Runs with PBE in GPAW are used to find the strain along [001] under uniaxial stress at which Ga3SbAs2 (Cm) has a transverse strain of −0.17 %, to within 0.04 %. Calculations are available only at the following settings: -1.6, -0.8, +0.8 and +1.6 %.

At +1.6 %, the first run yields −0.35 %.

The next run uses −0.8 % and gives 0.19 %. This choice follows from the value so far being too low, since a crystal that is stretched in one direction usually shrinks across it.

A straight line through the last two runs reaches the target at about +0.80 %. The nearest available setting is +0.8 %, which gives −0.18 %.

The result agrees with the target of −0.17 % within the tolerance, so the search stops here.